### Screening crystals that contain oxygen for bulk modulus

Among 9 crystals that contain oxygen, which has a bulk modulus of 230.72 GPa, within 5.00 GPa? We calculate the bulk modulus for one candidate after another with r2SCAN in VASP 6.6.1. Values of volume per atom for the candidates, known from earlier calculations, are given in the table.

| candidate | structure | volume per atom (Å³) |
|---|---|---|
| SrHfO3 | cubic perovskite | 13.8 |
| MoO3 | P4/nmm | 14.2 |
| ZnO | rock salt | 9.8 |
| Hf2SiGeO8 | I-4m2 | 11.1 |
| ZrO2 | P4_2/nmc | 11.3 |
| LaAgO2 | R-3m | 19.4 |
| Mg3CuO4 | Pm-3m | 9.2 |
| LaAlPbO4 | I4mm | 12.9 |
| IrO2 | Pa-3 | 9.8 |

The choice is guided by a trend seen in earlier results for crystals that contain oxygen: a larger volume per atom mostly comes with a lower bulk modulus.

A first calculation, for IrO2, yields a bulk modulus of 325.54 GPa. This result is too high. A crystal with a larger volume per atom is tried next. That is SrHfO3, with a volume per atom of 13.8 Å³. It gives 180.09 GPa. Drawing a straight line through the last two points gives a target volume per atom of about 12.4 Å³. The candidate closest to this is LaAlPbO4, with 12.9 Å³. It yields 157.77 GPa. The rule of thumb fails for LaAlPbO4: its result is further from the target. The volume per atom does not account for everything, so the search goes on. Since the value is too low, the search moves to a smaller volume per atom. For Hf2SiGeO8, with 11.1 Å³, 234.01 GPa is obtained. The search therefore ends with this crystal.